The task is to find, among 11 crystals of space group Fm-3m, a crystal with a minimum direct gap of 3.7 eV within 0.1 eV. We use PBEsol in VASP and treat the candidates one by one. For each candidate, the formation energy is already known from previous calculations. The table collects these values.

| candidate | formation energy (eV/atom) |
|---|---|
| ScBiH6 | 0.227 |
| Ba2InSbO6 | −2.279 |
| CsTlCl3 | −1.357 |
| In2SiF6 | −2.536 |
| Rb2SnCl6 | −1.549 |
| Ba2LiBrO6 | −1.596 |
| K2NaGaCl6 | −1.623 |
| PaBa2YO6 | −3.438 |
| Ba2LaPO6 | −2.861 |
| Sr6BiSbN2 | −0.976 |
| CaSnF6 | −3.080 |

The choice of the next candidate follows a trend seen in earlier results for crystals of space group Fm-3m: a higher formation energy mostly comes with a smaller minimum direct gap.

For Ba2LaPO6, our first candidate, the calculation yields 4.1 eV. The value lies above the target. We therefore choose In2SiF6, with a higher formation energy of −2.536 eV/atom, and obtain 3.6 eV. Here the result agrees with the target of 3.7 eV, which identifies this crystal as the one sought.